Which of 10 crystals that contain selenium has a minimum direct gap of 1.2 eV, within 0.1 eV? The minimum direct gap is calculated for one candidate at a time with PBEsol+D3(BJ) in GPAW. Before these calculations, the structures had been relaxed with HSE06+D3, which is a different method. The mean atomic mass is known for all candidates and is given below.

```
candidate,mean atomic mass (u)
GaSe (P-6m2),74
In2TeSe (P-3m1),109
Se2C (Pbcn),57
As2Se3 (C2/m),77
SiSe2 (CdI2 type),62
HgSe (Pnma),140
InSe (P-6m2),97
H3SeC4 (P2_1/c),16
InSe (P6_3/mmc),97
Bi3SbTe4Se2 (Pm),142
```

To decide which candidate to try, we use what is known about crystals that contain selenium. Earlier results show that those with a higher mean atomic mass mostly have a smaller minimum direct gap.

First, Se2C is calculated. The result is a minimum direct gap of 2.5 eV. This is too high, so the next candidate should have a higher mean atomic mass. We take In2TeSe, whose mean atomic mass is 109 u. It gives 0.2 eV. Linear estimate from the last two results: mean atomic mass about 86 u. The nearest remaining candidate, As2Se3 at 77 u, gives 0.6 eV. The value is short of the target, so a crystal with a lower mean atomic mass comes next. For SiSe2, with 62 u, the result is 1.2 eV. The result lies within the tolerance around the target, which makes this crystal the answer to the search.